We want to find the share of Ga replaced by Al at which the Debye temperature of Ga2TeS2 (I4_1md) comes to 245.4 K, to within 2.0 K, and use PET-OMAD-S calculations in UPET for this purpose. It is worth keeping in mind that the runs are limited to a fixed set of settings, namely 25, 50, 75 and 100 %.

The search begins at 75 %, where the value is 270.4 K. The result is too high, but from one point we cannot yet see the direction. A second run at 25 % gives 244.2 K.

This is within the tolerance of the target, so the search ends here. Between the runs, an interpolation places the exact value of 245.4 K at about 27.3 %.